### Search among crystals that contain nitrogen for a target maximum zone-centre phonon frequency without LO shift

A search was made among 13 crystals that contain nitrogen for a maximum zone-centre phonon frequency without LO shift of 916.5 cm⁻¹, within 30.0 cm⁻¹, with each candidate calculated in turn using PBEsol in Quantum ESPRESSO 7.5.

The following table gives the mean atomic mass of each candidate, which was known before the search began.

| candidate | mean atomic mass (u) |
|---|---|
| InBN2 (I-42d) | 38.41 |
| Si2GeN4 (Imma) | 26.40 |
| YAl3N4 (Cm) | 28.23 |
| MoN (wurtzite) | 54.98 |
| WN (wurtzite) | 98.92 |
| Zr3N4 (I-43d) | 47.10 |
| HfGeN2 (P4/mmm) | 69.78 |
| InNi3N (Pm-3m) | 60.98 |
| Ti2CN4 (P-3m1) | 23.40 |
| Y2ScGaN4 (R-3m) | 43.56 |
| YAl2InN4 (I-4) | 39.21 |
| YScAl2N4 (C2/m) | 30.48 |
| BC2N (P222_1) | 12.21 |

Among crystals that contain nitrogen, a higher mean atomic mass had been found mostly to go with a lower maximum zone-centre phonon frequency without LO shift in earlier results. The search made use of this trend.

The first calculation, for YAl3N4, yielded 730.9 cm⁻¹. As the value fell short of the target, the next candidate was Ti2CN4, whose mean atomic mass was lower at 23.40 u. The result was 2109.0 cm⁻¹. Being too high, the result led to the choice of Si2GeN4, a crystal with a higher mean atomic mass of 26.40 u, which yielded 904.4 cm⁻¹. With this result the search was complete, as the crystal met the target.